# Which of the crystals that contain barium has the wanted density of states near the Fermi level

Target: a density of states near the Fermi level of 0.564 states/eV per atom, give or take 0.010 states/eV per atom. Candidates: 10 crystals that contain barium. Method: WC in SIESTA, one crystal per run. All structures were first relaxed with PBEsol. The calculations here then started from them.

For each candidate we already have the mean atomic mass:

\begin{tabular}{lrr}
\hline
candidate & structure & mean atomic mass (u) \\
\hline
Ba2CaOsO6 & Fm-3m & 60 \\
Ba2CuWO6 & Fm-3m & 62 \\
BaVO3 & cubic perovskite & 47 \\
BaLi2Ga2 & I4/mmm & 58 \\
BaCrSb2 & I4/mmm & 108 \\
Ba2TiFeO6 & P4/mmm & 47 \\
Ba2VGeS6 & P-3m1 & 59 \\
BaMnSbF & P4/nmm & 83 \\
BaPbO3 & cubic perovskite & 79 \\
BaSrNb2O6 & Fm-3m & 51 \\
\hline
\end{tabular}

Earlier results for crystals that contain barium show that those with a higher mean atomic mass mostly have a higher density of states near the Fermi level. That guides the choice here.

First candidate: BaSrNb2O6. Its density of states near the Fermi level comes out at 0.247 states/eV per atom.

Too low. So next a crystal with a higher mean atomic mass: BaMnSbF, whose mean atomic mass is 83 u. It gives 0.568 states/eV per atom.

This crystal meets the condition, and the search ends here.